The aim is to find the pressure at which the transverse speed of sound of AlAs (zinc blende) reaches 3.277 km/s, within 0.006 km/s. Calculations with PBEsol in Quantum ESPRESSO 7.5 are used to answer this. Calculations are available only at the settings 0, 1.5, 3, 4.5 and 6 GPa.

The first run, at 3 GPa, gives 3.216 km/s.

Since the result is too low and its dependence on the setting is not yet known, a second calculation is made at 4.5 GPa, giving 3.184 km/s.

From the last two runs, a linear estimate puts the target at roughly 0.1 GPa. At 0 GPa, the nearest setting available, the result is 3.273 km/s.

That result is within the tolerance, and the search is complete after three runs.